We search 15 crystals with the half-Heusler structure for a lattice parameter a of 5.7061 Å, allowing 0.0300 Å. The candidates are calculated one after another with LDA, using CP2K 2026.2.

Below, each candidate is listed with its mean atomic mass, which is known beforehand.

| candidate | mean atomic mass (u) |
|---|---|
| ZrCoBi | 120 |
| ZrCoAs | 75 |
| MgAgP | 54 |
| ScNiSb | 75 |
| MnCoTe | 80 |
| MgNiBi | 97 |
| YNiBi | 119 |
| MnCoSe | 64 |
| ZrCoP | 60 |
| MgAgSb | 85 |
| MnCoS | 49 |
| ZnNiSb | 82 |
| TiCoAs | 61 |
| MgNiP | 38 |
| MgNiAs | 53 |

For crystals with the half-Heusler structure, earlier results show that mean atomic mass and lattice parameter a mostly rise together: a higher mean atomic mass usually means a larger lattice parameter a. The choice follows from this.

The first candidate is YNiBi, with a lattice parameter a of 6.3164 Å. The value exceeds the target, which points to a crystal with a lower mean atomic mass. ZrCoAs has 75 u, and its calculation gives 5.7244 Å. Since this result lies within the tolerance, this crystal is the one sought.